## Searching among crystals of three elements for a crystal with a given maximum zone-centre phonon frequency without LO shift

I want to find, among 14 crystals of three elements, one with a maximum zone-centre phonon frequency without LO shift of 1023.9 cm⁻¹ within 30.0 cm⁻¹. Each candidate is calculated separately with PBE in VASP.

The table below shows the bulk modulus for every candidate, taken from earlier calculations.

| candidate | structure | bulk modulus (GPa) |
|---|---|---|
| AlCu2Ru | F-43m | 167.3 |
| BeSiAs2 | I-42d | 76.7 |
| YAlN2 | P-6m2 | 143.2 |
| BPC2 | P222_1 | 250.7 |
| InBiN2 | R-3m | 137.4 |
| Ru4Si3Ge | R3 | 197.2 |
| ZrWC | P3m1 | 219.0 |
| B3PN2 | I-4m2 | 263.3 |
| Ga5InP6 | Cm | 72.6 |
| Ga3AlN4 | P3m1 | 177.0 |
| LuSbO4 | P2_12_12 | 149.8 |
| GaIn3N4 | Pm | 129.5 |
| Hg3TeS2 | P3m1 | 43.3 |
| AlInO3 | R32 | 187.0 |

Among crystals of three elements, a higher bulk modulus has mostly gone with a higher maximum zone-centre phonon frequency without LO shift in earlier results, and this guides my choice.

First I calculate InBiN2: 436.6 cm⁻¹.

To bring the value up I need a higher bulk modulus, so I calculate B3PN2 (263.3 GPa) and find 1022.2 cm⁻¹.

This crystal is the answer, and I need no further candidates.